Target: a Fermi velocity of 7.43 ×10⁵ m/s for MnNiSb (half-Heusler), within 0.09 ×10⁵ m/s. Setting: pressure. Method: PBE in GPAW 26.7.0. Structural relaxation was done separately, with PBEsol. Calculations are available only at 0, 5, 10, 15 and 20 GPa.

The search begins at 5 GPa, with a result of 8.10 ×10⁵ m/s.
Too high so far. With one run, the way is unclear. We test 15 GPa, which gives 7.26 ×10⁵ m/s.
Since the target lies between the runs at 5 GPa and 15 GPa, we choose 10 GPa. It gives 7.72 ×10⁵ m/s.
Results for 10 GPa and 15 GPa enclose the target of 7.43 ×10⁵ m/s. These settings are neighbours, and both miss the tolerance. The best result is 7.26 ×10⁵ m/s, for 15 GPa. Interpolating linearly gives an estimate of about 13.2 GPa.